Target elastic constant C11 in elemental crystals

Using PBE in GPAW, the elastic constant C11 is calculated for candidates from 12 elemental crystals in turn until one lies within 20 GPa of 162 GPa. The mean nearest-neighbour distance of each candidate is known from earlier calculations and is listed below.

```
candidate  structure  mean nearest-neighbour distance (Å)
Na            I4/mmm                                3.637
Ru               fcc                                2.692
Sb             Pm-3m                                3.108
Ga            I4/mmm                                2.983
Cd               fcc                                3.171
Cd              R-3m                                3.015
Mo               bcc                                2.737
Ag               fcc                                2.932
Au               hcp                                2.924
Pb               fcc                                3.555
Sn               fcc                                3.406
Bi               fcc                                3.556
```

The candidates are elemental crystals. For such elemental crystals, earlier results link a larger mean nearest-neighbour distance with a lower elastic constant C11 in most cases. The choice relies on this link.

1. Cd (R-3m) is calculated first and gives 63 GPa.
2. To bring the value up, Mo is calculated next, with a smaller mean nearest-neighbour distance of 2.737 Å. It yields 454 GPa.
3. Fitting a straight line to the last two points gives a target mean nearest-neighbour distance near 2.945 Å. Ag, with 2.932 Å, is the nearest candidate left and gives 111 GPa.
4. Joining the two most recent results by a straight line indicates a mean nearest-neighbour distance of about 2.903 Å. Among those left, Au (2.924 Å) lies nearest and gives 172 GPa.

This crystal is the one that was looked for, and the search ends here.